A search of crystals that contain zirconium for a given density

The task is to find, among 12 crystals that contain zirconium, one with a density of 7.281 g/cm³ ± 0.300 g/cm³. Candidates are calculated one after another with PBE in the unnamed plane-wave code.

The following table lists the candidates with their mean atomic mass, which is known beforehand.

| candidate | mean atomic mass (u) |
|---|---|
| ZrHf2C3 (Immm) | 81 |
| ZrHfSe3 (R-3) | 101 |
| ZrH5 (I4/mmm) | 16 |
| ZrGa2Se2 (P6/mmm) | 78 |
| Zr3NbTe2 (P6/mmm) | 104 |
| Zr4Si3 (I-43m) | 64 |
| ZrC4 (P6/mmm) | 28 |
| ZrS2 (Imma) | 52 |
| Zr2SbH (P-6m2) | 76 |
| ZrSi3O8 (P-4m2) | 25 |
| ZrTaN (P4/nmm) | 95 |
| Zr2TiC3 (P-3m1) | 44 |

A guide for the search comes from earlier results for crystals that contain zirconium. Within this group, a higher mean atomic mass mostly goes with a higher density.

Starting with ZrHf2C3, the calculated density is 10.523 g/cm³. The value is too high. We move to a lower mean atomic mass and take Zr2TiC3 (44 u), which gives 6.087 g/cm³. Assuming a linear relation through the last two results, the target corresponds to a mean atomic mass of about 54 u. The remaining candidate closest to this is ZrS2, with a mean atomic mass of 52 u, and it yields 4.059 g/cm³. ZrS2 takes the value further from the target, not closer, which shows that the mean atomic mass is only part of the picture. The search carries on. Since the value is too low, the next crystal should have a higher mean atomic mass. The choice is Zr2SbH, at 76 u, and it yields 7.155 g/cm³. The result matches the target of 7.281 g/cm³ within the tolerance, and this crystal is the one sought. The search ends after four runs.